Selecting a crystal by defect formation energy among point defects in crystals that contain aluminium

PBE calculations in the unnamed code are run one candidate at a time to find which of 12 point defects in crystals that contain aluminium has a defect formation energy of 3.0 eV, within 0.1 eV. Values of the maximum shift of a host atom from earlier calculations are collected below for all candidates.

```
candidate   crystal structure                                                       defect  max. shift of a host atom (Å)
GaAlAs2                 P-4m2                          As-on-Ga antisite, cell of 32 atoms                            0.1
Y3Ti3Al2C2               P4mm                   Al vacancy (8-fold site), cell of 29 atoms                            0.2
Al4Bi2O9                 Pbam                    O vacancy (site 3 of 4), cell of 29 atoms                            0.4
Ti2AlNi2P                 R3m                  Ti vacancy (10-fold site), cell of 23 atoms                            0.3
Al5GaAs6                 C2/m            Ga-on-Al antisite (site 2 of 3), cell of 36 atoms                            0.0
Al3As2P                  Imm2                                  P vacancy, cell of 29 atoms                            0.3
AlNi                     R-3m                                 Al vacancy, cell of 31 atoms                            0.1
AlGaGeO5                   Pc            Ge-on-Ga antisite (6-fold site), cell of 32 atoms                            0.1
ScAl3Ga2N6               C2/m                    N vacancy (site 2 of 2), cell of 35 atoms                            0.2
AlGaO3                    R32                    O vacancy (site 2 of 2), cell of 39 atoms                            0.3
GaAlSb2                   R3m  Ga-on-Sb antisite (next to 3 Al and 1 Ga), cell of 28 atoms                            0.2
Al5AsP4                   R3m             P-on-Al antisite (site 2 of 5), cell of 70 atoms                            0.2
```

In earlier results for point defects in crystals that contain aluminium, crystals with a larger maximum shift of a host atom mostly show a higher defect formation energy, and the candidates are chosen accordingly.

Starting with the O vacancy in AlGaO3, the defect formation energy comes out as 4.7 eV.

Since the result is too high, the Al vacancy in Y3Ti3Al2C2 is chosen for its smaller maximum shift of a host atom (0.2 Å). It gives 3.0 eV.

The search is complete, since this crystal's result is within the tolerance.